This section follows a search for the biaxial strain in the (100) plane at which the mean nearest-neighbour distance of NbMo (Cmmm) equals 2.798 Å within 0.003 Å, using PBE in ABINIT 10.8.3. The calculations can only be run at the following settings: -1.5, 0, +1.5 and +3 %.

The search begins at 0 %, where the value is 2.780 Å. As stretching a crystal usually moves its atoms apart, and the present value is too low, the search moves towards +1.5 %. With this setting we obtain 2.797 Å. With this value inside the tolerance, the search is complete after two runs.